### Finding the pressure that gives ZrSi3O8 (R3m) the lattice parameter a we want

Our goal here is a lattice parameter a of 5.4320 Å for ZrSi3O8 (R3m), within 0.0020 Å. We vary the pressure and calculate each setting with WC in SIESTA. The runs are limited to 0, 0.5, 1, 1.5 and 2 GPa, and nothing in between.

Running first at 0 GPa, we get 5.4705 Å. Right now we are too high. Here the physics helps: pressure usually shortens the lattice parameters. That points us to 1 GPa, which gives 5.4508 Å. We take a linear estimate through the last two runs: about 1.95 GPa. The nearest available setting, 2 GPa, gives 5.4319 Å. That falls inside the tolerance around the target, and we are done after three runs.

Below, the runs appear in the order we made them, each one as described above.

| pressure (GPa) | a (Å) |
|---|---|
| 0 | 5.4705 |
| 1 | 5.4508 |
| 2 | 5.4319 |